Using UPET with PET-OMat-S+D3(BJ), the workflow calculates the volume per atom of 10 crystals that contain caesium one by one until it finds a value of 28.6 Å³, within 0.7 Å³.

The mean atomic mass of every candidate is already known and is listed in the table below.

| candidate | structure | mean atomic mass (u) |
|---|---|---|
| CsKPb2Cl6 | P4/mmm | 79.9 |
| Cs2ZnSnBr6 | I4/m | 92.9 |
| CsKSn2I6 | P4/mmm | 117.1 |
| CsPt2Se3 | R-3m | 126.7 |
| Cs2NaScCl6 | Fm-3m | 54.6 |
| CsKSn2Cl6 | P4/mmm | 62.2 |
| Cs4SnPb3Br12 | Im-3m | 111.5 |
| Cs4NaLiSb2Cl12 | I4/mmm | 61.5 |
| Cs2SnPbBr6 | P4/mmm | 107.1 |
| Cs5Sr2Bi3 | I4/mmm | 146.7 |

In earlier results for crystals that contain caesium, crystals whose mean atomic mass is higher mostly have a volume per atom that is larger, which serves as a guide for the selection.

Beginning with CsKSn2I6, the workflow obtains a volume per atom of 47.2 Å³.

Since the result lies above the target, a crystal with a lower mean atomic mass is taken next: Cs2NaScCl6, at 54.6 u, which gives 28.8 Å³.

With this value the crystal meets the requirement, and no further candidates need to be calculated.